Among 10 crystals that contain sodium, I looked for one with a band gap of 2.149 eV to within 0.100 eV, running optB88-vdW in SIESTA 5.4.2 on one candidate after the other. These runs start from structures that had already been relaxed with r2SCAN.

For each candidate the mean atomic mass is already available, as listed here.

| candidate | structure | mean atomic mass (u) |
|---|---|---|
| Na2PC2N | Pmm2 | 19.16 |
| Na4PC4N3 | Fmm2 | 17.75 |
| NaFeSn2O6 | C2/c | 41.22 |
| NaLaRu2O6 | Imm2 | 46.00 |
| Na4P3C4N | Fmm2 | 20.58 |
| NaMoF6 | Fm-3m | 29.12 |
| NaPC | Pmmn | 21.99 |
| NaCN | Pmmn | 16.34 |
| NaTaO3 | R3c | 50.39 |
| NaNiO2 | C2/m | 28.42 |

Among crystals that contain sodium, a higher mean atomic mass has mostly gone with a smaller band gap in earlier results, so the next candidate is chosen accordingly.

The first candidate is Na4PC4N3, with a band gap of 3.245 eV.

The result is above the target, so I moved to a crystal with a higher mean atomic mass, namely NaNiO2 at 28.42 u. It gives 0.000 eV.

A straight line through the last two results puts the target at a mean atomic mass of about 21.35 u. Of the remaining candidates, NaPC comes closest with 21.99 u, and it gives 2.158 eV.

That is within the tolerance, so this crystal is the one being looked for.